Dependence of the gap between filled and empty levels of NaLiSi2Ge2N6 (Cm) on share of N replaced by C

The share of N replaced by C required for NaLiSi2Ge2N6 (Cm) to have a gap between filled and empty levels of 0.873 eV, within a tolerance of 0.050 eV, is found through a series of PBEsol calculations in GPAW. A relaxation with PBE preceded these calculations and supplied the crystal structures. Runs can be carried out at 0, 5.56, 8.33 and 16.67 %, and at no other setting.

A first calculation at 16.67 % yields 0.452 eV.

The value from the first run, made at the end of the available range, is too low. The search accordingly moves to the settings that remain on one side, beginning with 5.56 %, which gives 0.846 eV.

The result therefore matches the target of 0.873 eV within the tolerance, and no further runs are needed.